Target: a minimum optical phonon frequency of 203 cm⁻¹ for LiScS2 (R-3m), within 1 cm⁻¹. Variable: biaxial strain in the (0001) plane. Method: PBEsol in Quantum ESPRESSO 7.5. Runs are available only at -3, -2, -1 and 0 %.

First run, at 0 %: 194 cm⁻¹.

The first run used the setting at one end of the range, and its value came out too low. That leaves only the settings on one side, so −2 % is tried next. It gives 202 cm⁻¹. The result lies within tolerance. Total: two runs.